We sought, among 10 crystals of space group P2, a crystal with a mean nearest-neighbour distance of 2.636 Å to within 0.030 Å. Candidates were calculated one after another with PET-OMAD-S using UPET. Below, each candidate is listed together with its known mean atomic mass.

| candidate | mean atomic mass (u) |
|---|---|
| Zr3WSi5Ge3 | 67.99 |
| TiNbMoSi6 | 45.03 |
| Ti3WSi5Ge3 | 57.15 |
| TiNbWSi6 | 54.79 |
| WGePbO6 | 62.18 |
| ZrTaMoSi6 | 59.63 |
| Hf3WSi5Ge3 | 89.80 |
| Sc6AlInN8 | 32.72 |
| TaAl2BiO8 | 47.66 |
| HfTi3Si6Ge2 | 52.99 |

For crystals of space group P2, earlier results indicate that the mean nearest-neighbour distance is mostly larger where the mean atomic mass is higher. The search made use of this relation.

The search started with TiNbMoSi6, whose mean nearest-neighbour distance comes out as 2.529 Å.

With the value below the target, the search moved to TaAl2BiO8, a crystal with a higher mean atomic mass (47.66 u), which gives 1.911 Å.

The result for TaAl2BiO8 runs counter to the rule of thumb, and the mean atomic mass therefore cannot be the only consideration. Since the result is too low, Zr3WSi5Ge3, whose mean atomic mass is higher at 67.99 u, was calculated next, giving 2.640 Å.

With the tolerance met, this crystal is identified as the one sought.